For TiO2 (fluorite), we look for the volume per atom at which the pressure equals 9.3 GPa within a tolerance of 0.9 GPa. The answer is found by running PBE calculations in VASP 6.6.1 at several settings. Runs can be carried out at 7.932, 8.826, 9.108, 9.179, 9.39, 9.393, 9.671 and 9.953 Å³ and at no other settings.

A first calculation at 8.826 Å³ returns 18.5 GPa. The result up to here was too high. Given that a smaller volume means a higher pressure, the appropriate next setting was 9.39 Å³, and it gave 0.8 GPa.

A linear estimate from the last two runs places the target near 9.119 Å³, so the next run is made at the nearest available setting, 9.108 Å³. It yields 9.0 GPa. As this lies within the tolerance of the target, the search ended at this point.